Among 14 crystals that contain nitrogen, the one with an effective electron mass of 0.40 mₑ, within 0.01 mₑ, is sought. Candidates are calculated one after another with PBEsol, using VASP. The table below lists the band gap of each candidate as obtained in earlier calculations.

| candidate | band gap (eV) |
|---|---|
| Sc2AlGa3N6 (P2/m) | 0.6 |
| YAlGa2N4 (R3m) | 0.8 |
| Al5In3N8 (P3m1) | 0.4 |
| Sc2GaBiN4 (C2/m) | 1.1 |
| Sc2GaN3 (I4/mmm) | 0.3 |
| B3AsN2 (I-4m2) | 0.6 |
| ScAl2N3 (I-4m2) | 2.3 |
| Al6GaInN8 (Pm) | 2.4 |
| SrBe2N2 (I4/mcm) | 1.9 |
| Al2GaN3 (Cm) | 3.3 |
| Ga6As3PN2 (P1) | 0.9 |
| HfSi4GeN8 (I-4) | 2.5 |
| Y3AlIn2N6 (P3m1) | 1.0 |
| Si3GeSn2N8 (Cc) | 2.0 |

The choice was guided by a trend found in earlier results for crystals that contain nitrogen: where the band gap is larger, the effective electron mass is mostly larger as well.

The search begins with ScAl2N3, which gives 0.46 mₑ. The result lies above the target, so SrBe2N2, whose band gap is smaller at 1.9 eV, is calculated next. It yields 0.40 mₑ. As the result lies within the tolerance, the search ended with this crystal.